# A search of films that contain nitrogen for a chosen ionisation energy

This entry searches 14 films that contain nitrogen for one whose ionisation energy is 5.157 eV to within 0.100 eV. Candidates are calculated one after another with r2SCAN+D3(BJ)-ATM, using the unnamed code. Earlier calculations give the band gap of each candidate, as listed in the table below.

```
candidate       crystal structure                    film  band gap (eV)
YSc4InN6(110)                   –  9 Å, In at the surface          0.872
AlGa4InN6(010)                 Cm                   4.9 Å          1.604
Sc4InN5(110)               I4/mmm                   6.8 Å          1.369
Sc3AlN4(11-20)               R-3m                   7.7 Å          0.550
HC2N3(110)                 Cmc2_1                  11.6 Å          3.369
SiGeN2O(001)                 P2_1                  19.2 Å          3.283
CsCSN(100)                   Pnma                  12.3 Å          4.875
TaNO(010)                  P2_1/c                   5.1 Å          0.954
ScN(001)                rock salt                  20.3 Å          0.289
Hf2CN4(10-11)               P-3m1                   5.7 Å          3.187
Sc3InN4(110)               P4/mmm                   4.6 Å          1.462
YSc2N3(001)                  Cmcm                   9.3 Å          0.614
MgGeN2(100)                Pna2_1                  13.8 Å          1.824
Ca2NCl(11-20)                R-3m                   9.0 Å          1.420
```

For films that contain nitrogen, earlier calculations indicate that where the band gap is larger, the ionisation energy is mostly higher as well. This trend steers the search.

First to be calculated is TaNO(010), which comes out at 3.256 eV. Since the result lies below the target, the next candidate should have a larger band gap. The crystal Hf2CN4(10-11), with 3.187 eV, gives 5.815 eV. That is too high, so a crystal with a smaller band gap is chosen next: MgGeN2(100), whose band gap is 1.824 eV. It gives 4.995 eV. The search ends here without a match. Taken together, the results so far and the rule that guided the search place the band gap of the wanted crystal between 1.824 eV and 3.187 eV, yet none of the untried candidates falls in that range. The closest value found was that of MgGeN2(100), at 4.995 eV.